### Tuning the mean nearest-neighbour distance of Si5SnC6 (Cm) through the biaxial strain in the (001) plane

To see where the mean nearest-neighbour distance of Si5SnC6 (Cm) comes to 1.915 Å within 0.001 Å, I varied the biaxial strain in the (001) plane and calculated each case with GFN1-xTB in tblite. Any run I do has to be at one of -1.2, 0, +1.2 and +2.4 %, as no other settings are possible.

The first calculation was at 0 %. It came out at 1.924 Å. The value so far was too high. Since stretching a crystal usually moves its atoms apart, I knew which side to go to, and the next run at -1.2 % gave 1.915 Å. Close enough to the target, so I stopped here.